**How the biaxial strain in the (001) plane controls the minimum direct gap of NbTl6AsSe8 (P-43m)**

Calculations with PBE in GPAW 26.7.0 with local orbitals are used to find a biaxial strain in the (001) plane for NbTl6AsSe8 (P-43m). At that setting, the minimum direct gap should equal 0.83 eV within 0.02 eV. Runs are possible at -3, -2, -1 and 0 %, and at no other setting.

The first run, at 0 %, gives 1.10 eV. The value from the first run is too high. That run used the outermost setting, so nothing lies further in that direction. We therefore turn to −1 %, and obtain 1.00 eV. A straight line through the last two runs reaches the target at about −2.7 %. The nearest available setting is −3 %. It gives 0.78 eV. Between −3 % and −1 % the value must pass the target. The setting −2 % lies in that interval. It gives 0.89 eV. Neither −3 % nor −2 % gives a result within the tolerance, although the target of 0.83 eV lies between them. No other setting lies in between. The closest result is 0.78 eV, from −3 %. A straight line between the two points meets the target near −2.5 %.

The following table summarises the runs. The order is that in which they were carried out.

```
strain (%)  minimum direct gap (eV)
0                              1.10
−1                             1.00
−3                             0.78
−2                             0.89
```